This section reports on a search for the strain along [11-20] under uniaxial stress at which MgZnO2 (P-3m1) attains a transverse strain of 0.6 %, with a tolerance of 0.1 %. All runs use PBEsol in the unnamed code. Runs are possible at -2.4, -1.2, +1.2 and +2.4 % and at no other settings.

The initial run was made at +2.4 % and produced −0.6 %. It is established that a crystal that is stretched in one direction usually shrinks across it. Given that the value so far is too low, the next setting to examine is +1.2 %, and its result is −0.3 %.

A straight line through the last two runs reaches the target at about −2.4 %. The nearest available setting is −2.4 %, which gave 0.6 %. The search is therefore complete, having required three runs in total.